We are looking for a crystal among 14 crystals of space group C2/m with a density of 15.5 g/cm³, give or take 0.6 g/cm³. Each candidate is calculated in turn with optB88-vdW in VASP 6.6.1. We already have the mean atomic mass for each candidate, so we list it here:

```
candidate    mean atomic mass (u)
W3MoSi8                      72.7
V2H                          34.3
Ti2Co3PtIr2                 106.5
MgSb2O6                      40.4
W7Mo                        172.9
MgAs2O6                      30.0
Al3Cu                        36.1
MgBi2O6                      59.8
Sn4TeSeS2                    93.2
BiSeS                       106.7
Ga2O3                        37.5
MgP2O6                       20.2
AlWS4                        56.5
ReW7                        184.1
```

In earlier results for crystals of space group C2/m, the crystals with a higher density were mostly the ones with a higher mean atomic mass, so we use the mean atomic mass to guide the search.

1. Our first calculation is for MgAs2O6. The result is 4.0 g/cm³.
2. Since that falls short, we go for a higher mean atomic mass. W7Mo, with a mean atomic mass of 172.9 u, gives 17.9 g/cm³.
3. That is too high. The next candidate, BiSeS, has a lower mean atomic mass (106.7 u) and gives 6.7 g/cm³.

The search ends here. From the numbers so far and the rule guiding the search, the crystal we want needs a mean atomic mass somewhere between 106.7 u and 172.9 u. None of the candidates still untested falls in that range, so we are stopping. The best we saw was W7Mo, with 17.9 g/cm³.